Finding the strain along [010] under uniaxial stress that gives SrHgPBr (Pmm2) a chosen density

For SrHgPBr (Pmm2), we searched for the strain along [010] under uniaxial stress at which the density equals 5.72 g/cm³ to within 0.01 g/cm³, using revPBE+D3(BJ) as implemented in CP2K 2026.2. Only the settings -2, -1, 0, +1 and +2 % are accessible in these calculations.

We started at 0 %, which gives 5.82 g/cm³. Our value is too high. We know that stretching a crystal usually lowers its density, so the next setting to try is +2 %, and it yields 5.70 g/cm³. The values at 0 % and +2 % lie on either side of the target, so we tried +1 %, which lies between them, and obtained 5.76 g/cm³. No available setting meets the tolerance. The results for +1 % and +2 %, which are neighbours, bracket the target of 5.72 g/cm³, and of the two, +2 % comes closest with 5.70 g/cm³. Linear interpolation puts the target at about +1.7 %.

To make the procedure easier to follow, the runs described above are listed here in the order they were made.

```
strain (%),density (g/cm³)
0,5.82
2,5.70
1,5.76
```